We look for the biaxial strain in the (001) plane at which the minimum direct gap of MoS3 (Pnma) reaches 1.96 eV, within 0.01 eV, and answer this with HSE06 calculations in VASP 6.6.1. A relaxation with r2SCAN+rVV10 provides the crystal structures for these calculations. At present the workflow accepts just the settings -1.2, 0, +1.2 and +2.4 %.

Our first run uses +2.4 % and returns 1.98 eV. At the outermost setting the first run gives a value that is too high. The remaining candidates all lie on one side, and the next run, with 0 %, gives 1.91 eV. The last two runs define a straight line that meets the target at roughly +1.7 %. We take +1.2 %, the nearest available setting, and obtain 1.96 eV. That meets the tolerance, and the search for 1.96 eV ends here.